In this example, the question is which of 10 crystals that contain aluminium has a band gap of 1.62 eV, within 0.10 eV. We calculate the band gap for one candidate at a time, using PBE in Quantum ESPRESSO 7.5. The table below collects the mean nearest-neighbour distance for all candidates, known from earlier calculations.

\begin{tabular}{lrr}
\hline
candidate & structure & mean nearest-neighbour distance (Å) \\
\hline
AlCu & P4/nmm & 2.5594 \\
YAl4N5 & Immm & 2.0446 \\
Zr2Al3Tl3 & P-4m2 & 3.0450 \\
Y4AlN5 & C2/m & 2.3346 \\
AlGa3Sb2As2 & P3m1 & 2.5447 \\
Y2Sc2Al3N7 & R-3m & 2.2036 \\
ScAlN2 & P-4m2 & 1.9811 \\
GaAlN2 & Pca2\_1 & 1.9162 \\
GaAlSb2 & Pmn2\_1 & 2.6882 \\
LuAlO3 & I4/mcm & 1.9491 \\
\hline
\end{tabular}

Since earlier results for crystals that contain aluminium show that a larger mean nearest-neighbour distance mostly comes with a smaller band gap, the mean nearest-neighbour distance gives us a hint about where to look.

1. First on the list is AlCu, which gives a band gap of 0.00 eV.
2. That falls short, so the next candidate is Y2Sc2Al3N7, with a smaller mean nearest-neighbour distance of 2.2036 Å. Its result is 0.38 eV.
3. This is too low, so a crystal with a smaller mean nearest-neighbour distance is taken next: LuAlO3, with 1.9491 Å. It gives 4.16 eV.
4. A straight line through the last two results puts the target at a mean nearest-neighbour distance of about 2.1201 Å. Among the crystals left, YAl4N5 comes nearest (2.0446 Å), and it gives 1.61 eV.

This crystal matches the target, which ends the search after four runs.